Looking among crystals of space group P6_3/mmc that contain oxygen for a given band gap

I look among 10 crystals of space group P6_3/mmc that contain oxygen for one with a band gap of 1.83 eV, to within 0.10 eV. Each candidate is calculated in turn with PBE in VASP. Before these calculations I had relaxed all crystal structures with PBEsol. The candidates with their known mean atomic mass:

| candidate | mean atomic mass (u) |
|---|---|
| AlInO3 | 38.0 |
| Ba2Mn2As2O | 78.6 |
| Ba2Mn2Bi2O | 116.9 |
| BaRuO3 | 57.3 |
| BaReO3 | 74.3 |
| BaTiO3 | 46.6 |
| Ba2Mn2Sb2O | 92.0 |
| PbTiO3 | 60.6 |
| ScInO3 | 41.6 |
| CsYO2 | 63.5 |

In earlier results for crystals of space group P6_3/mmc that contain oxygen, mean atomic masses and band gaps mostly move in opposite directions, a higher mean atomic mass with a smaller band gap. That guides which candidate I try.

1. First candidate: AlInO3. Its band gap comes out as 2.39 eV.
2. Too high. I switch to a higher mean atomic mass, choosing ScInO3 at 41.6 u: 2.44 eV.
3. For ScInO3 the value went the wrong way despite its mean atomic mass, so the rule of thumb does not hold every time. The search continues. Since the value is too high, I pick BaRuO3, whose mean atomic mass is higher at 57.3 u. Result: 0.00 eV.
4. Taking the last two results as a straight line, the target lies at a mean atomic mass near 45.5 u, so I calculate BaTiO3 (46.6 u) next: 1.83 eV.

This is the crystal I was looking for, and the search ends after four runs.